The question was at which strain along the line at right angles to a shortest lattice vector under uniaxial stress Sb4Te2SeS3 (single layer) would have a band gap of 0.46 eV, to within 0.01 eV. Calculations with LDA in VASP were used to answer it. The atomic positions and cell shapes came from an earlier relaxation with PBEsol. The only settings at which runs could be carried out were -2.4, -1.2, 0, +1.2 and +2.4 %.

At −2.4 %, the first calculation gave 0.67 eV. With the first result too high at the outermost setting, only one direction was left to search. I then ran −1.2 %, and it gave 0.62 eV.

A linear estimate based on the last two runs gave about +2.6 %. The run at the nearest available setting, +2.4 %, gave 0.46 eV. Since this lay within the tolerance, no further runs were needed, and three runs had been made in total.

The table below gives every run that was made, in the order in which it was done.

\begin{tabular}{lr}
\hline
strain (\%) & band gap (eV) \\
\hline
-2.4 & 0.67 \\
-1.2 & 0.62 \\
2.4 & 0.46 \\
\hline
\end{tabular}